Out of 14 crystals that contain titanium, one is sought whose formation energy equals -2.65 eV/atom within 0.10 eV/atom. The formation energy is computed candidate by candidate with vdW-DF-C09 in SIESTA 5.4.2.

The table below lists the mean nearest-neighbour distance for each candidate. These values come from earlier calculations.

```
candidate   structure  mean nearest-neighbour distance (Å)
TiWO4           P-6m2                               2.0173
TiSi        rock salt                               2.5303
TiSn2Se2S4       C2/m                               2.5525
HfTiMoN3         Imm2                               2.1435
Mg2HfTiO6       Fm-3m                               2.0979
TiO2         fluorite                               2.0735
Ti4AlW2Sn        R-3m                               2.7186
TiNbGe2          Cmmm                               2.6056
Ti5Ru3         P4/mmm                               2.6327
TiWTe2Se2       P-6m2                               2.6627
HfTiNbN3         Imm2                               2.1638
HfTiPb2O6       Fm-3m                               2.1490
SrCaTiSnO6       Pmmm                               2.1214
TiReMo2S8        Imm2                               2.3981
```

Earlier results for crystals that contain titanium show that a larger mean nearest-neighbour distance mostly goes with a higher formation energy. This trend guides the choice of candidates. Ti5Ru3 is calculated first. The result is -0.62 eV/atom. The result is above the target. Moving to a smaller mean nearest-neighbour distance leads to HfTiPb2O6, whose mean nearest-neighbour distance is 2.1490 Å. The calculation gives -2.69 eV/atom. This crystal meets the target of -2.65 eV/atom within the tolerance. Two runs were needed in total.